Using LDA in SIESTA 5.4.2, the density of states near the Fermi level of 11 films that contain cobalt is calculated one at a time until one comes to 1.268 states/eV per atom, within 0.030 states/eV per atom. We already have the mean nearest-neighbour distance of each candidate from earlier calculations. I have listed them here:

```
candidate        crystal structure                     film  mean nearest-neighbour distance (Å)
Co3Ni2(0001)                     –  10 Å, Ni at the surface                               2.3819
Fe2Co3W(010)                     –   12 Å, W at the surface                               2.3945
Co2PdRe3B3(100)                  –   8 Å, Pd at the surface                               2.1332
CoAg(001)                        –   8 Å, Co at the surface                               2.5893
Ga6Co4Cu5(110)                   –  10 Å, Co at the surface                               2.3164
CoNiSi2(010)                Pmn2_1                   15.6 Å                               2.2433
Co2AuRe3B3(100)                  –   8 Å, Au at the surface                               2.1483
Co3Se3S(001)                     –   11 Å, S at the surface                               2.2135
CoNi2(0001)              CdI2 type                   18.0 Å                               2.3986
Co3Cu2(0001)                     –  10 Å, Cu at the surface                               2.4145
FeCo(010)                        –  12 Å, Fe at the surface                               2.3695
```

Among films that contain cobalt, a larger mean nearest-neighbour distance has mostly gone with a higher density of states near the Fermi level in earlier results. That helped decide which candidate to try.

The first candidate was CoNiSi2(010), with a density of states near the Fermi level of 0.557 states/eV per atom. Since the result is below the target, I moved to a larger mean nearest-neighbour distance and took CoAg(001) (2.5893 Å), which gave 1.790 states/eV per atom. The linear estimate from the last two results is a mean nearest-neighbour distance of about 2.4428 Å. The remaining candidate nearest to that is Co3Cu2(0001), at 2.4145 Å, and it gave 0.868 states/eV per atom. After three runs, the search has come up empty. Going by the results so far and the rule we used to steer it, the crystal we want should have a mean nearest-neighbour distance between 2.4145 Å and 2.5893 Å, but none of the remaining candidates falls in that range. The closest we got was Co3Cu2(0001), at 0.868 states/eV per atom.